Which of 15 crystals of two elements has a Fermi velocity of 11.2 ×10⁵ m/s, within 0.4 ×10⁵ m/s? The Fermi velocity is calculated one candidate at a time with r2SCAN+D3(BJ) in VASP. Before these calculations, all structures had been relaxed with PBE+D3(BJ).

We already have the mean atomic mass for every candidate, as follows.

| candidate | mean atomic mass (u) |
|---|---|
| Ca2N (R-3m) | 31.39 |
| CuCl2 (CdI2 type) | 44.82 |
| BiI (rock salt) | 167.94 |
| BiSe (zinc blende) | 143.98 |
| InS (P6_3/mmc) | 73.44 |
| BiSe (NiAs type) | 143.98 |
| BiI (CsCl type) | 167.94 |
| Zn2N (R-3m) | 48.26 |
| CuCl2 (P4/mmm) | 44.82 |
| Sr2N (R-3m) | 63.08 |
| BiSe (rock salt) | 143.98 |
| CuCl2 (fluorite) | 44.82 |
| GaSe (rock salt) | 74.35 |
| GaTe (rock salt) | 98.66 |
| BiI (P6_3/mmc) | 167.94 |

Earlier data on crystals of two elements show a trend. A higher mean atomic mass mostly comes with a higher Fermi velocity.

1. BiSe (zinc blende) is calculated first. The Fermi velocity is 6.5 ×10⁵ m/s.
2. The result falls short of the target. We move to BiI (rock salt), with a higher mean atomic mass of 167.94 u, and get 11.1 ×10⁵ m/s.

This crystal is the one that was looked for.